**Finding the share of W replaced by Al that gives WMo (P2/m) the mean nearest-neighbour distance we want**

So, for WMo (P2/m): which share of W replaced by Al brings its mean nearest-neighbour distance to 2.655 Å, to within 0.003 Å? We'll work it out with SevenNet-0, using SevenNet. Keep in mind that the choices are 0, 33.3, 66.7 and 100 %. We can't do a run at any other setting.

First try: 33.3 %, which gives 2.700 Å. We're over the target. To see which way things go, we try 66.7 %, and that gives 2.661 Å.

Right direction, not enough. Next we try 100 %, further along, and get 2.646 Å. We end up between 66.7 % and 100 %, two adjacent settings whose results straddle 2.655 Å. Neither is close enough. If we pick the nearer, that's 66.7 % at 2.661 Å, and a straight line between the two results crosses the target at around 80 %.

For reference, this is the full list of runs, kept in the order we ran them.

| share replaced (%) | mean nearest-neighbour distance (Å) |
|---|---|
| 33.3 | 2.700 |
| 66.7 | 2.661 |
| 100 | 2.646 |